For LiAlO2 (R-3m), the biaxial strain in the (0001) plane is changed until the minimum direct gap comes to 9.62 eV, within 0.06 eV. Method: G0W0@PBEsol. Program: VASP. The calculations use structures relaxed beforehand with PBEsol. Runs are available only at -2.4, -1.2, 0, +1.2 and +2.4 %.

Run 1 at +2.4 % gives 8.62 eV. First run: extreme setting, value too low. Remaining settings lie on one side. Run at +1.2 % gives 9.04 eV. A straight line through the last two runs reaches the target at about -0.5 %. The nearest setting available is 0 %. It gives 9.37 eV. A straight line through the two latest runs meets the target at about -0.9 %. At -1.2 %, the nearest setting, the run gives 9.64 eV. This is within the tolerance. The search ends.